**Finding a target substitution energy among zinc-doped crystals**

Which of 10 zinc-doped crystals has a substitution energy of 1.991 eV, within 0.070 eV? The substitution energy is calculated for one candidate at a time, with LDA in the unnamed code. We start from earlier calculations. They give the following change in volume per atom for the candidates.

| candidate | crystal structure | defect | change in volume (%) |
|---|---|---|---|
| GaInAs2 | P3m1 | Zn-doped, cell of 32 atoms | −2.09 |
| ScAlGaInO6 | R3 | Zn-doped, cell of 40 atoms | 1.21 |
| TiTaAl2 | C2/m | Zn-doped, cell of 36 atoms | −0.32 |
| Al2Ga4PN5 | P3m1 | Zn-doped, cell of 48 atoms | 0.03 |
| Sc2InN3 | P-3m1 | Zn-doped, +3% biaxial strain in the (0001) plane, cell of 24 atoms | −1.27 |
| Al2GaP3 | P3m1 | Zn-doped, cell of 24 atoms | −0.32 |
| NiPtSi2 | Pmn2_1 | Zn-doped, cell of 32 atoms | 1.58 |
| La2Mn3AuSi4 | P-4m2 | Zn-doped, cell of 30 atoms | 0.24 |
| Ti2Ga | P6_3/mmc | Zn-doped, cell of 36 atoms | −0.03 |
| Mg2TaPt3 | P4/mmm | Zn-doped, cell of 24 atoms | −0.85 |

The choice is guided by earlier results. In zinc-doped crystals, a larger change in volume per atom mostly comes with a higher substitution energy.

Candidate one is Zn-doped Sc2InN3. Its calculated substitution energy is 1.155 eV. The value is below the target. Next is Zn-doped TiTaAl2, with a larger change in volume per atom of −0.32 %. It gives 0.449 eV. This goes against the rule of thumb. Zn-doped TiTaAl2 moved the result away from the target. Other factors matter besides change in volume per atom. The search continues. As the last result was too low, the search moved to a larger change in volume per atom and took Zn-doped La2Mn3AuSi4 (0.24 %), giving 0.026 eV. Zn-doped La2Mn3AuSi4 did not follow the trend. Its result lies further from the target. Clearly change in volume per atom is only part of the picture. The search goes on. We need to go up, so we try a larger change in volume per atom: Zn-doped NiPtSi2 at 1.58 %, which gives 2.002 eV. That is close enough to 1.991 eV. The search ends after four runs.